## Finding the biaxial strain in the (001) plane that gives Al2Ru (I4/mmm) the wanted density

Using MACE-MPA-0 in MACE 0.3.16, I search for the biaxial strain in the (001) plane at which the density of Al2Ru (I4/mmm) equals 6.22 g/cm³, within 0.01 g/cm³. The settings at which I am able to carry out runs are -1, -0.5, 0, +0.5 and +1 %.

My first run is at +0.5 %. The result is 6.18 g/cm³.

My result is too low at this point. Since stretching a crystal usually lowers its density, the next setting should be 0 %. It gives 6.22 g/cm³. That meets the tolerance, and the search is complete.